Using UPET with PET-OMat-S, a series of runs for Sr2CuO3 (Immm) was made to locate the biaxial strain in the (001) plane that gives a mean nearest-neighbour distance of 2.1454 Å to within 0.0006 Å. At 0, +0.5, +1 and +1.5 %, and at no other setting, runs could be performed.

At 0 %, the initial value is 2.1529 Å. At the outermost setting the value already exceeded the target, which leaves settings on one side only. Of these, +1 % is run next, with a result of 2.1452 Å. The result meets the target of 2.1454 Å within the tolerance, which ends the search. Between the runs, interpolation gives about +0.974 % as the setting for exactly 2.1454 Å.